Finding the biaxial strain in the (0001) plane that gives SiC (wurtzite) a set band gap

The biaxial strain in the (0001) plane is sought at which the band gap of SiC (wurtzite) comes to 3.802 eV (tolerance 0.010 eV). Method: PBE0@PBE in GPAW. The crystal structures were relaxed beforehand with PBE. Runs are possible only at -1, -0.5, 0, +0.5 and +1 %.

A first run at 0 % yields 3.864 eV. Too high, and one run shows no direction, so a second run follows at +0.5 %: 3.916 eV. A linear estimate puts the target at about -0.60 %, so -0.5 % is next and gives 3.804 eV. This matches 3.802 eV within the tolerance. The search ends after three runs.

Each run described so far appears below, first to last.

| strain (%) | band gap (eV) |
|---|---|
| 0 | 3.864 |
| 0.5 | 3.916 |
| -0.5 | 3.804 |